### Screening crystals that contain scandium for a target density of states near the Fermi level

Target: a density of states near the Fermi level of 0.209 states/eV per atom within 0.030 states/eV per atom, among 11 crystals that contain scandium. Each candidate is calculated in turn with r2SCAN in the unnamed plane-wave code. Structures had been relaxed with PBE before these calculations. Each candidate's mean atomic mass is known beforehand and listed below.

\begin{tabular}{lr}
\hline
candidate & mean atomic mass (u) \\
\hline
ScTa2V (Pmm2) & 114.4 \\
ScAg2 (I4/mmm) & 86.9 \\
Sc2Co2N3Cl3 (P-6m2) & 35.6 \\
ScTaFeCo (P4mm) & 85.2 \\
ScFeGe (P-62m) & 57.8 \\
Sc2Mn2N3Cl3 (P-6m2) & 34.8 \\
Sc2Fe2N3Cl3 (P-6m2) & 35.0 \\
ScZn2AuPd4 (R-3m) & 99.8 \\
ScHf2V (Pmm2) & 113.2 \\
Sc2Ni2I3N3 (P-6m2) & 63.0 \\
ScZr2V (Pmm2) & 69.6 \\
\hline
\end{tabular}

For crystals that contain scandium, earlier results link a higher mean atomic mass mostly to a higher density of states near the Fermi level. The search uses this to choose candidates.

1. First candidate: ScZn2AuPd4, giving 0.436 states/eV per atom.
2. To bring the value down, ScZr2V with a lower mean atomic mass (69.6 u) is calculated next: 0.855 states/eV per atom.
3. The result for ScZr2V moved away from the target, against the rule of thumb, so mean atomic mass is not all that counts. The search goes on. To bring the value down, Sc2Fe2N3Cl3 with a lower mean atomic mass (35.0 u) is calculated next: 0.227 states/eV per atom.

Sc2Fe2N3Cl3 gives 0.227 states/eV per atom, which meets the target of 0.209 states/eV per atom, after three runs.